We screened 11 crystals of three elements for an elastic constant C33 of 220.76 GPa, within 5.00 GPa, by calculating one candidate at a time with MEAM in LAMMPS 22 Jul 2025. Earlier calculations had provided the volume per atom for every candidate, as summarised in the following table.

```
candidate  structure  volume per atom (Å³)
MnFe2Ni2      P4/mmm                  11.7
FeCo8Ni3       P-31m                  11.1
Fe3Co2Ni      P4/mmm                  11.6
FeCo4Ni3       P-4m2                  11.2
Mn2FeNi9      P4/mmm                  11.3
MnFeNi2         P4mm                  11.6
Fe2Co3Ni5     P4/mmm                  11.3
Fe3Co3Ni4       P4mm                  11.3
FeCoNi2          R3m                  11.3
FeCo2Ni         P3m1                  11.2
FeCo2Ni       P4/mmm                  11.2
```

Previous results on crystals of three elements showed the volume per atom and the elastic constant C33 mostly moving in opposite directions, those with a larger volume per atom having a lower elastic constant C33. This guided the search.

We began with Fe3Co3Ni4, which gave 303.84 GPa. Since the value exceeded the target, the next candidate was chosen with a larger volume per atom. The calculation for Fe3Co2Ni (11.6 Å³) yielded 222.18 GPa. This crystal was accordingly the one sought, and no further candidates were examined after two runs.